Calculations with PET-MAD-S 1.6 in UPET are used to find the thickness of a film with (001) faces at which Hf2TiN3 (Immm) has a surface energy of 3.132 J/m², within 0.007 J/m². The workflow accepts 4.7, 9.4, 14.2 and 18.9 Å as settings and no others.

The first run, at 14.2 Å, gives 2.995 J/m². With one result too low and no direction known, the next run goes to 18.9 Å. It gives 2.994 J/m². The direction was wrong. A run at 9.4 Å, on the opposite side, gives 3.001 J/m². The result moved toward the target but fell short, so the next run is at 4.7 Å, further on. It gives 3.129 J/m². That lies within the tolerance, which ends the search.